For WMoSe4 (single layer), I searched for the biaxial strain in its plane that gives a minimum direct gap of 1.42 eV, within 0.01 eV. The runs used PBE in PySCF 2.15.1. The runs are limited to -1.6, -0.8, 0, +0.8 and +1.6 %.

The first run, at 0 %, gives 1.49 eV. That is too high. One run doesn't show which way to go, so I made a second one at -0.8 %. It gives 1.54 eV.

A linear estimate through the last two runs points to about +1.12 %. +0.8 % is the nearest setting available, and it gives 1.42 eV. That result meets the target within the tolerance. No further runs are needed.

I have put every run in the table below, in order.

```
strain (%)	minimum direct gap (eV)
0	1.49
-0.8	1.54
0.8	1.42
```